Here the task is to find, among 9 crystals of four elements, a crystal whose band gap is 6.774 eV, with a tolerance of 0.200 eV. Each candidate is calculated separately with G0W0@PBEsol, running VASP 6.6.1. The crystal structures had been relaxed beforehand with a different method, PBEsol. The following table gives the mean atomic mass of the candidates, which is known beforehand.

```
candidate   structure  mean atomic mass (u)
HfSnN2F2        P-4m2                    61
Al3BAs2P2        P3m1                    38
LiSiBO4           I-4                    16
MgZrB2O6          R-3                    23
Sn4TeSeS2          Pm                    93
BeCd3Se2S2       P3m1                    71
AlIn2SbP2        Imm2                    73
AlB2BiO6           C2                    35
Ba2ZrSnO6      P4/mmm                    58
```

I rely on a pattern seen earlier for crystals of four elements: those with a higher mean atomic mass mostly show a smaller band gap.

The first candidate is BeCd3Se2S2. It gives 1.672 eV.

That is too low, so I turn to a crystal with a lower mean atomic mass: AlB2BiO6, at 35 u. It gives 6.261 eV.

Since the value lies below the target, I choose a crystal with a lower mean atomic mass. This is MgZrB2O6 (23 u), which gives 6.793 eV.

That meets the target 6.774 eV within the tolerance, so the search ends with this crystal.